The question is at which pressure the volume per atom of TlBiS2 (R-3m) reaches 24.059 Å³, within 0.100 Å³. We answer it with PBEsol calculations in SIESTA 5.4.2. The runs can only be carried out at the following settings: 0, 2, 4 and 6 GPa.

We begin with 0 GPa, which yields 26.398 Å³. Known from physics: pressure lowers the volume per atom. With the current value too high, the search moves to 2 GPa and obtains 25.462 Å³. Since the last step moved toward the target but fell short, we continue in the same direction to 4 GPa, which yields 24.672 Å³. Drawing a straight line through the last two results, we expect the target near 5.6 GPa. The closest setting we can use is 6 GPa. It gives 23.994 Å³. Since this value is within the tolerance, we stop here, after four runs.